Which of 9 crystals that contain tin has an effective hole mass of 0.6 mₑ, within 0.1 mₑ? The candidates are calculated one by one with GLLB-SC in GPAW. The crystal structures used here had previously been relaxed with PBE. For each candidate, the minimum direct gap has been obtained in earlier calculations. These values are as follows.

| candidate | structure | minimum direct gap (eV) |
|---|---|---|
| SnC | wurtzite | 1.2 |
| Si4Sn | Cm | 0.8 |
| MgSnP2 | I-42d | 2.4 |
| Si2SnO6 | C222 | 6.2 |
| Ge2Sn2Te3Se | Cm | 0.7 |
| Si6Ge5Sn | Cm | 0.5 |
| ZrSn3S8 | R-3m | 1.8 |
| TiSn3TeS7 | R3m | 0.7 |
| TiSnPb2O6 | R3m | 4.2 |

The choice is guided by earlier results for crystals that contain tin, in which those with a larger minimum direct gap mostly also have a larger effective hole mass.

1. For SnC, the first candidate, the calculated effective hole mass is 0.2 mₑ.
2. Since the value is too low, a candidate with a larger minimum direct gap follows, namely MgSnP2 with 2.4 eV. The calculation gives 0.3 mₑ.
3. A straight line through the last two results puts the target at a minimum direct gap of about 6.0 eV. Of those left, Si2SnO6 comes nearest (6.2 eV), and it gives 2.2 mₑ.
4. The result lies above the target. Moving to a smaller minimum direct gap, the next candidate is TiSnPb2O6, at 4.2 eV, and it gives 1.0 mₑ.

After four runs, no crystal satisfying the criterion has been found. The results obtained and the rule that directed the search indicate a minimum direct gap in the range from 2.4 eV to 4.2 eV for the wanted crystal. No candidate that has not yet been tried lies in this range. The nearest value recorded is 0.3 mₑ, for MgSnP2.